A target band gap among crystals of 5 elements

This search goes through 10 crystals of 5 elements to find a band gap of 3.32 eV, within 0.10 eV. One candidate is calculated at a time, using revTPSS in VASP. Before these calculations, the structures had been relaxed with r2SCAN. The mean atomic mass of every candidate is known beforehand:

| candidate | mean atomic mass (u) |
|---|---|
| ScNbSiGeO8 (I-4m2) | 30.5 |
| SrCaHfSnO6 (F-43m) | 52.1 |
| SrCaZrHfO6 (F-43m) | 49.3 |
| NiPd3Pt2SiGe2 (Pm) | 104.6 |
| Mg4Hg2Te4SeS (C2) | 93.3 |
| NbAlSiGeO8 (I-4m2) | 29.0 |
| BaCaScNbO6 (R3) | 41.1 |
| MnGeSb2TeSe4 (Cm) | 90.5 |
| Zr2HfTiNbN5 (Imm2) | 57.2 |
| Al2Ga6In4Sb9As3 (Cm) | 93.8 |

The search relies on a trend seen in earlier results for crystals of 5 elements. Those with a higher mean atomic mass mostly have a smaller band gap. For a start, Zr2HfTiNbN5 is taken. Its band gap is 0.00 eV. Too low. The search moves to a lower mean atomic mass and takes NbAlSiGeO8 (29.0 u). Its result is 3.41 eV. This is the crystal the search was aiming for.